## Finding a crystal with a set mean nearest-neighbour distance among crystals that contain titanium

Search over 17 crystals that contain titanium for a mean nearest-neighbour distance of 1.90 Å, to within 0.03 Å. Calculations: r2SCAN in VASP, one crystal at a time. Known mean atomic mass for all candidates:

```
candidate,structure,mean atomic mass (u)
La6TiVO12,P-62m,56.2
TiNbC2,P4/mmm,41.2
HfTi3Se8,P-43m,79.5
TiTaWC,P-6m2,106.2
Ti3CrN4,Pm-3m,31.5
TiVSiGe,Pmmn,49.9
TiSi2SnO8,Pmmm,29.2
HfTiO4,Pmma,48.4
Ti7CoCu8,Pmm2,56.4
Ti2AlRu3,P4/mmm,71.0
Ti4AlGaC2,P-6m2,39.0
TiVW2O8,Cm,49.5
Ti4AlAsC2,P-6m2,39.7
Hf2Ti2NbC2N3,Imm2,61.2
SrTiAl2O6,R32,28.5
TiMoSi4,P2/c,42.7
Mg4TiSiO8,P3m1,21.5
```

For crystals that contain titanium, a higher mean atomic mass has mostly gone with a larger mean nearest-neighbour distance in earlier results. This guides the choice here. Run 1: Ti2AlRu3, with a mean nearest-neighbour distance of 2.62 Å. That is above the target. Moved to a lower mean atomic mass with Mg4TiSiO8, at 21.5 u. Result: 1.82 Å. The last two results, joined by a straight line, meet the target at a mean atomic mass of about 26.4 u. Of the remaining crystals, SrTiAl2O6 (28.5 u) is closest. It gives 1.91 Å. This crystal meets the target of 1.90 Å. Search ended after three runs.